We searched for the thickness of a film with (100) faces that brings the density of states near the Fermi level of VO2 (P4_2/mnm) to 0.855 states/eV per atom within 0.020 states/eV per atom, using PBE in SIESTA. The geometries come from an earlier LDA relaxation. We can run at 4.5, 6.8, 9.1 and 11.3 Å and at no other setting.

Starting at 4.5 Å, we obtain 0.967 states/eV per atom. With the first run at an extreme setting and its value too high, the search can only continue to one side. 9.1 Å gives 0.649 states/eV per atom. The target lies between the results at 4.5 Å and 9.1 Å, so the next run is at 6.8 Å. It gives 0.845 states/eV per atom. That is within tolerance, so no further run is needed. The search took three runs.